## Screening of crystals of space group R3 for volume per atom

Calculations with PBE in VASP 6.6.1, made for one candidate at a time, are used to identify which of 10 crystals of space group R3 has a volume per atom of 25.6 Å³, within 0.5 Å³. Each candidate's mean atomic mass, known beforehand, is given in the following table.

| candidate | mean atomic mass (u) |
|---|---|
| AlB2N3 | 15.1 |
| Ga7Sn | 75.8 |
| Pt3TeO6 | 80.9 |
| GaIn3Se6 | 88.8 |
| Mn3FeGe4 | 63.9 |
| Ca3SiGe5 | 56.8 |
| Li2BiSbO6 | 44.1 |
| Ni4PtSi3 | 64.3 |
| MgTi2CoO6 | 27.5 |
| TiRu2BiO6 | 55.5 |

Previous results show a trend within crystals of space group R3: a higher mean atomic mass mostly goes with a larger volume per atom. The search uses this to choose.

1. As a starting point, Li2BiSbO6 is calculated, giving a volume per atom of 12.5 Å³.
2. Since the result falls short of the target, the next candidate is GaIn3Se6, with a higher mean atomic mass of 88.8 u. Its result is 25.6 Å³.

That crystal meets the target of 25.6 Å³, and the search stops here.